Calculations with PBEsol, run in VASP, are used here to find the pressure that brings the volume per atom of Co3IrMo4 (Pmm2) to 12.941 Å³ within 0.020 Å³. Here the choice is restricted: a run can be set up at 0, 2, 4 and 6 GPa, but nowhere else.

To begin with, a calculation at 0 GPa yields 13.075 Å³.

The result so far is too high, and physics points the way: pressure lowers the volume per atom. Moving accordingly to 2 GPa gives 12.992 Å³.

By a linear estimate from the last two runs, the target lies near 3.2 GPa. The run at 4 GPa, the nearest setting available, gives 12.903 Å³.

Here the search comes up empty. Results for the neighbouring settings 2 GPa and 4 GPa enclose the target of 12.941 Å³, but both miss the tolerance. Closest is 4 GPa, at 12.903 Å³, and a straight line between the two results meets the target near 3.1 GPa.

Here are all of those runs side by side, in the order in which they were carried out.

| pressure (GPa) | volume per atom (Å³) |
|---|---|
| 0 | 13.075 |
| 2 | 12.992 |
| 4 | 12.903 |